The aim is to find, among 16 crystals that contain vanadium, one with a density of 5.589 g/cm³, within 0.200 g/cm³. Candidates are calculated one after the other with WC in SIESTA.

The following table gives the mean atomic mass of each candidate, known before the search.

```
candidate	mean atomic mass (u)
ScVO4 (I4_1/amd)	26.65
La6TiVO12 (P-62m)	56.21
Mg3VN3 (Cmcm)	23.70
ZrVSi2 (P2_1/m)	49.58
Ti2VWO8 (Cmmm)	38.21
VPb3N3 (Cmcm)	102.08
ScVSi2 (Pmn2_1)	38.02
Nb3VO8 (C2/m)	38.14
Ba2LaVO6 (C2/m)	56.05
Zr2V3Fe (R-3m)	65.19
VMo (CsCl type)	73.45
VMoN (Imma)	53.63
Ti2NbVO8 (C222)	30.63
VC (WC type)	31.48
VH2 (fluorite)	17.65
ZrVC2 (R-3m)	41.55
```

For crystals that contain vanadium, earlier results link a higher mean atomic mass to a higher density in most cases. Candidates are chosen with this in mind. The calculation for Ti2VWO8 comes first and yields 6.019 g/cm³. Above target, so the next candidate is VC, with a lower mean atomic mass of 31.48 u. It gives 5.707 g/cm³. The crystal meets the criterion, so no further candidate is needed. Total: two runs.